## Screening crystals of space group R-3c that contain oxygen by Debye temperature

The task is to pick from 10 crystals of space group R-3c that contain oxygen the one whose Debye temperature is 158 K, to within 10 K. Each candidate in turn is calculated with MACE-MPA-0+D3(BJ), using MACE 0.3.16.

We already have the mean atomic mass for all candidates. The table lists it.

| candidate | mean atomic mass (u) |
|---|---|
| LaAlO3 | 42.78 |
| ScInO3 | 41.55 |
| MgGeO3 | 28.99 |
| Y2O3 | 45.16 |
| Rb3AuO2 | 80.90 |
| MgSiO3 | 20.08 |
| TaCuO3 | 58.50 |
| Lu2O3 | 79.59 |
| AlInO3 | 37.96 |
| NaPO3 | 20.39 |

Earlier results on crystals of space group R-3c that contain oxygen show mean atomic mass and Debye temperature moving in opposite directions in most cases. So a higher mean atomic mass points to a lower Debye temperature.

1. The first calculation, for ScInO3, gives a Debye temperature of 424 K.
2. This lies above the target. We move to a higher mean atomic mass and pick Lu2O3 (79.59 u). It gives 402 K.
3. We need to come down, so we choose Rb3AuO2, whose mean atomic mass is higher, at 80.90 u. This gives 153 K.

This is the crystal we looked for.